Pressure as a handle on the lattice parameter a of CsYO2 (P6_3/mmc)

The question here is which pressure brings the lattice parameter a of CsYO2 (P6_3/mmc) to 3.5064 Å, with a tolerance of 0.0030 Å. The runs were done with PBEsol in VASP. Only the settings 0, 1.5, 3, 4.5 and 6 GPa are available for runs.

At 4.5 GPa, the first result is 3.4589 Å.

So far the result is too low, and pressure usually shortens the lattice parameters. That points to 1.5 GPa as the next setting. It gives 3.4891 Å.

A linear estimate from the last two runs puts the target near −0.2 GPa. We run at 0 GPa, the closest setting available, and get 3.5060 Å.

That is close enough to the target of 3.5064 Å, and the search stops.

For reference, here are all the runs in the order they were carried out.

| pressure (GPa) | a (Å) |
|---|---|
| 4.5 | 3.4589 |
| 1.5 | 3.4891 |
| 0 | 3.5060 |